Matching a prescribed volume per atom within a set of crystals that contain oxygen

Among 13 crystals that contain oxygen, we search for one with a volume per atom of 13.06 Å³ within 0.10 Å³. Candidates are computed one by one using PBEsol in VASP 6.6.1.

Known values of mean atomic mass for all candidates are given in the following table.

| candidate | mean atomic mass (u) |
|---|---|
| MgBeO2 (P3m1) | 16 |
| Ba2HfVO6 (P4/mmm) | 60 |
| HfTiWMoO8 (Pm) | 53 |
| Mg2GeSn5O8 (Pm) | 53 |
| LiSnNO (Pca2_1) | 39 |
| ZrTi2GeO8 (Cm) | 32 |
| Sr2ScNbO6 (Pmm2) | 41 |
| Sr2MgWO6 (I4/m) | 48 |
| YTaO4 (Cmc2_1) | 56 |
| PdO (zinc blende) | 61 |
| NbV3O8 (C222) | 31 |
| SrHfO3 (R-3c) | 63 |
| ZrHfSO (P-6m2) | 79 |

Guided by earlier results for crystals that contain oxygen, in which a higher mean atomic mass mostly accompanies a larger volume per atom, the search picks candidates accordingly. We begin with ZrHfSO, obtaining 14.30 Å³. Since the value is too high, SrHfO3 is tried next, having a lower mean atomic mass of 63 u. It yields 13.47 Å³. Following a straight line through the last two results points to a mean atomic mass of roughly 55 u. The nearest candidate, YTaO4 with 56 u, gives 13.06 Å³. With this, the crystal sought is found after three runs.